# The maximum zone-centre phonon frequency without LO shift of crystals that contain silicon and the search for a target value

The question is which of 13 crystals that contain silicon reaches a maximum zone-centre phonon frequency without LO shift of 1006 cm⁻¹, to within 20 cm⁻¹. Each candidate is calculated in turn using CHGNet 0.3.0 in the chgnet package.

The table below lists the mean nearest-neighbour distance of every candidate, taken from earlier calculations.

```
candidate    structure  mean nearest-neighbour distance (Å)
Si3Ge4Sn          Amm2                                2.463
SiSn          wurtzite                                2.622
Fe2Si            P-3m1                                2.367
SiC           wurtzite                                1.892
SiC2              P3m1                                1.711
Si3C               R3m                                2.011
Hf2SiPbO8           P2                                1.925
ThPt2Si2        P4/nmm                                2.606
Si7C             I-42m                                2.111
SiGe       zinc blende                                2.431
Si7Ge            I-42m                                2.375
LaRu3Si2        P6/mmm                                2.586
Si3Sn             P3m1                                2.435
```

Among crystals that contain silicon, a larger mean nearest-neighbour distance has mostly come with a lower maximum zone-centre phonon frequency without LO shift in earlier results. The search used this to decide which candidate to try.

The first calculation, for SiSn, gives 299 cm⁻¹. The value lies below the target. The next candidate, SiC2, has a smaller mean nearest-neighbour distance of 1.711 Å and gives 1000 cm⁻¹. The result matches the target of 1006 cm⁻¹ within the tolerance, so this crystal is the one sought.